# The biaxial strain in the (0001) plane at which ScAlIn2O6 (R3) reaches a target mean nearest-neighbour distance

The mean nearest-neighbour distance of ScAlIn2O6 (R3) is calculated at several values of biaxial strain in the (0001) plane with PBEsol in GPAW 26.7.0, until it reaches 1.9886 Å to within 0.0020 Å. Calculations are available only at -2.4, -1.2, 0, +1.2 and +2.4 %.

A first run at -1.2 % yields 1.9785 Å.

At this stage the result is too low. It is known that stretching a crystal usually moves its atoms apart, so the search moved to +1.2 %, which gave 2.0012 Å.

On a linear estimate from the two latest runs, the target lies near -0.1 %. The nearest setting is 0 %, giving 1.9896 Å.

The result is within the tolerance, and no further runs are needed.